# Matching a target electron affinity among sheets that contain selenium

Candidates from a set of 12 sheets that contain selenium are calculated one at a time with r2SCAN in VASP 6.6.1, until one shows an electron affinity of 3.68 eV within 0.06 eV. We use crystal structures that were previously relaxed with r2SCAN+D3(BJ). For each candidate, the band gap is known from earlier calculations and appears in the table below.

```
candidate           form  band gap (eV)
Pt2Se3S         2 layers           0.68
SnSeS       single layer           1.29
WMoSe2S2        3 layers           1.14
Ga4TeSe3        2 layers           1.70
InSe            2 layers           1.85
MoSe2           2 layers           1.34
WMoTeSe3        2 layers           1.06
AlSe            4 layers           1.63
ZrHf2Se2S4  single layer           1.24
Mo2TeSe2S       2 layers           1.34
Hf2TeSeS2   single layer           0.16
Bi2Te2Se        2 layers           0.82
```

Among sheets that contain selenium, a larger band gap mostly goes with a smaller electron affinity in earlier results. We use this trend to choose the next candidate.

For Mo2TeSe2S, the first candidate, we obtain an electron affinity of 4.13 eV. This is too high, so we turn to a crystal with a larger band gap: Ga4TeSe3, with 1.70 eV, gives 3.70 eV. The result identifies this crystal as the one sought.